Calculations with PBE in CP2K are carried out at several settings of biaxial strain in the (001) plane in order to determine where the band gap of ZrHfGe2O8 (Pmmm) reaches 0.82 eV, within 0.02 eV. The set of admissible settings is restricted to -1, 0, +1 and +2 %.

Starting at −1 %, the value obtained is 0.97 eV. With the first run placed at the limit of the range and its value above the target, the choice of direction is fixed. The workflow proceeds to +1 %, for which the result is 0.68 eV. From the last two points, a linear estimate puts the target at roughly 0.0 %. Using 0 %, the nearest available setting, the calculation gives 0.82 eV. This value agrees with the target of 0.82 eV within the tolerance, so no further run is required.